At which pressure does Zn2Ge2AsP3 (C2) have a change in volume per atom of -6.314 %, to within 0.300 %? Calculations with PBE in Quantum ESPRESSO are used to answer this. The available settings are 1.5, 3, 4.5 and 6 GPa, and runs at settings in between are not possible.

At 4.5 GPa, the first result is -5.436 %. Next comes 6 GPa, because the value is too high and one run alone does not tell which way to go. This gives -6.939 %. No available setting gives a result within the tolerance. The target -6.314 % falls between the results for 4.5 GPa and 6 GPa, two neighbours, and 6 GPa comes closest at -6.939 %. Interpolating in a straight line gives about 5.4 GPa.